Which pressure gives CaSO4 (F-43m) the wanted mean nearest-neighbour distance

We search for the pressure that brings the mean nearest-neighbour distance of CaSO4 (F-43m) to 1.5867 Å, with a tolerance of 0.0009 Å. Each run uses PBEsol in Quantum ESPRESSO. Only the settings 0, 1, 2 and 3 GPa are available for runs.

Starting at 0 GPa gives 1.5985 Å. So far the result is too high. We know that pressure usually brings the atoms closer together. This points to 1 GPa as the next setting, which gives 1.5924 Å. A straight line through the last two points hits the target at about 1.9 GPa. At 2 GPa, the closest available, we obtain 1.5868 Å. This meets the target of 1.5867 Å within the tolerance, and the search stops.